Matching a wanted minimum direct gap within a set of crystals that contain magnesium

Among 11 crystals that contain magnesium, we look for one whose minimum direct gap is 5.73 eV, to within 0.20 eV. Each candidate is calculated separately with TPSS, using VASP.

Earlier calculations provide the volume per atom of every candidate, which we collect here.

| candidate | volume per atom (Å³) |
|---|---|
| Mg2SnO4 (spinel) | 11.499 |
| MgPbS2 (P-4m2) | 29.079 |
| Mg2TiO4 (spinel) | 10.696 |
| Mg4HfN4 (P-43m) | 13.173 |
| MgCO3 (R-3c) | 9.468 |
| MgSn2TeO6 (Fm-3m) | 12.553 |
| MgO (rock salt) | 9.458 |
| MgSiO3 (R3c) | 8.489 |
| MgHgTeSe (R3m) | 31.723 |
| Mg2GeSn2O8 (C2/m) | 12.726 |
| MgZnTe2 (P3m1) | 31.711 |

Earlier results for crystals that contain magnesium show that those with a larger volume per atom mostly have a smaller minimum direct gap. We use this to guide the choice of candidates.

We begin with MgO, which gives 4.70 eV. That lies below the target, so we look for a smaller volume per atom. The choice is MgSiO3, whose volume per atom is 8.489 Å³, and the result is 5.62 eV. Since this falls within the tolerance, this crystal is the answer, found after two runs.